We want the biaxial strain in the (001) plane at which Ba2HfTiO6 (Fm-3m) has a minimum direct gap of 2.194 eV. A tolerance of 0.009 eV is allowed. The runs use PBEsol in VASP 6.6.1. The setting is limited to a fixed set. It can take 0, +0.8, +1.6 and +2.4 %, and nothing in between.

We start at 0 %. The result is 2.381 eV. The first run used the setting at one end of the range, and its value came out too high. Only settings on one side remain, so +1.6 % is next. It gives 2.254 eV. Draw a straight line through the last two points. It hits the target near +2.36 %. The next run is at +2.4 % and gives 2.192 eV. This meets the target of 2.194 eV. The search took three runs.